Here the question is at which thickness of a film with (10-10) faces the density of states near the Fermi level of NiPd (R-3m) comes to 1.742 states/eV per atom (within 0.008 states/eV per atom). Calculations with PBEsol in GPAW provide the answer. Runs are available at 3.8, 4.6, 5.4 and 6.1 Å and at no other settings.

The first run, at 6.1 Å, gives 1.595 states/eV per atom.

Because the first run was already at a limit of the range and came out too low, the remaining choices all fall on one side. 5.4 Å was next in line and produced 1.671 states/eV per atom.

The last step went the right way but not far enough, so we continued to 3.8 Å. This gives 1.746 states/eV per atom.

That result lies within the tolerance, and no further runs were needed. The search took three runs in total.